To settle which pressure yields a Fermi velocity of 6.41 ×10⁵ m/s for NbAu2 (P6/mmm), within 0.02 ×10⁵ m/s, a series of LDA calculations was run in SIESTA. Runs are available at 0, 4, 8 and 12 GPa and at no other settings.

Starting at 0 GPa, the calculation returns 6.28 ×10⁵ m/s. The search began at the edge of the range, where the result turned out too low. That narrowed the options to settings on one side only, and the following run, with 4 GPa, gives 6.41 ×10⁵ m/s. That falls inside the tolerance, which brings the search to a close.